## Searching crystals that contain gallium for a target band gap

Among 13 crystals that contain gallium, we look for one with a band gap of 2.992 eV, to within 0.100 eV. Candidates are calculated one after another with PBE+D3 in SIESTA. The geometries are those obtained by relaxing each crystal with PBEsol. The table below lists the mean atomic mass of every candidate, known beforehand.

\begin{tabular}{lr}
\hline
candidate & mean atomic mass (u) \\
\hline
Ga2PN (Pm) & 46.11 \\
GaInSb2 (Cm) & 107.02 \\
GaIn5Sb6 (Pm) & 114.53 \\
AlGaIn2As4 (I-4) & 78.25 \\
AlGaInN3 (P2\_1) & 42.26 \\
Al2GaAs2P (P1) & 50.75 \\
GaP (wurtzite) & 50.35 \\
GaIn3P4 (R3m) & 67.26 \\
GaAl3N4 (P-43m) & 25.84 \\
Ga4GeO8 (C2/m) & 36.89 \\
AlGa2P3 (Cc) & 43.23 \\
GaAl3As4 (P3m1) & 56.29 \\
GaAlN2 (Pmn2\_1) & 31.18 \\
\hline
\end{tabular}

Earlier results for crystals that contain gallium show that those with a higher mean atomic mass mostly have a smaller band gap. This guides the choice of the next candidate.

The first candidate is GaIn3P4, with a band gap of 0.662 eV.

The value falls short of the target. A crystal with a lower mean atomic mass is next, GaAl3N4 with 25.84 u, and it gives 3.422 eV.

The linear estimate from the last two results places the target near a mean atomic mass of 32.29 u. The closest candidate left is GaAlN2 (31.18 u), which yields 3.049 eV.

That meets the tolerance. The search ends here after three runs.